The in-plane stress of GeC7 (P-43m) depends on the biaxial strain in the (001) plane. We look for the biaxial strain in the (001) plane at which it equals 7.3 GPa, within 0.8 GPa. All runs use GFN1-xTB in tblite. The allowed settings are -1, -0.5, +0.5 and +1 %, and no others.

The first run is at -1 %. It gives -8.0 GPa.

We have a value that is too low. It is known that more stretching needs more tensile stress. That points the search toward +0.5 %. With +0.5 % we obtain 3.8 GPa.

A straight line through the last two runs reaches the target at about +0.94 %. The nearest available setting is +1 %. It gives 7.5 GPa.

This is within the tolerance. The search ends here.